This search covers 14 crystals of three elements. The goal is a maximum zone-centre phonon frequency without LO shift of 627.4 cm⁻¹ within 30.0 cm⁻¹, and candidates are calculated one after another using revPBE in SIESTA.

The bulk moduli of the candidates, known from earlier calculations, are as follows:

| candidate | structure | bulk modulus (GPa) |
|---|---|---|
| CdPbTe2 | R-3m | 39 |
| ScGaO3 | cubic perovskite | 99 |
| YAlN2 | P3m1 | 128 |
| CrWO6 | P4/mmm | 211 |
| Pb2SeS | P3m1 | 29 |
| Al3Sb2As | Imm2 | 53 |
| SnCO4 | I-4 | 43 |
| Al2PN | P-4m2 | 110 |
| LiBiO3 | R-3 | 53 |
| CaAg2O2 | C2/c | 39 |
| ScGaO3 | R32 | 170 |
| ZnSiN2 | P3m1 | 155 |
| RuMoN2 | P-3m1 | 318 |
| Al3P2N | P3m1 | 92 |

We rely on a trend seen earlier for crystals of three elements: where the bulk modulus is higher, the maximum zone-centre phonon frequency without LO shift is mostly higher as well. This helps decide which candidate comes next. Starting with CrWO6, we obtain 836.2 cm⁻¹. Since the value is too high, the next choice is YAlN2, whose bulk modulus of 128 GPa is lower. It yields 689.5 cm⁻¹. The last two results, joined by a straight line, indicate a bulk modulus of about 93 GPa. The next candidate is therefore Al3P2N, whose bulk modulus of 92 GPa is closest, and the calculation gives 644.1 cm⁻¹. This is close enough to the target, and the search among the candidates ends here after three runs.